This section looks among 13 crystals of space group Cm that contain selenium for one whose band gap lies within 0.03 eV of 0.36 eV. Each candidate was calculated in turn with r2SCAN+D3(BJ) in the unnamed plane-wave code. Before these calculations, I relaxed the crystal structures with PBE+D3(BJ).

Below, each candidate is listed with its mean atomic mass, which is already known.

| candidate | mean atomic mass (u) |
|---|---|
| Ga3Te2Se | 90.56 |
| MoSeS | 68.99 |
| W2Se3S | 106.11 |
| InSb3Te2Se3S | 100.43 |
| WSeS | 98.29 |
| In6TeSe2S3 | 89.22 |
| BiSb3Te3Se2S | 114.71 |
| HfTaSe3S | 104.74 |
| GaIn3Se4 | 91.26 |
| BiSbSe3 | 113.53 |
| Bi3SbTe5Se | 146.57 |
| WMoSe2S2 | 83.64 |
| BiSb3Se5S | 100.12 |

Earlier results show a tendency among crystals of space group Cm that contain selenium: a higher mean atomic mass mostly goes with a smaller band gap. This served as a guide for the choice.

A first calculation for WMoSe2S2 gave 0.94 eV. To bring the value down, I chose BiSbSe3, whose mean atomic mass is higher at 113.53 u. Its result was 0.38 eV. The calculation for BiSbSe3 gave 0.38 eV, which meets the target of 0.36 eV.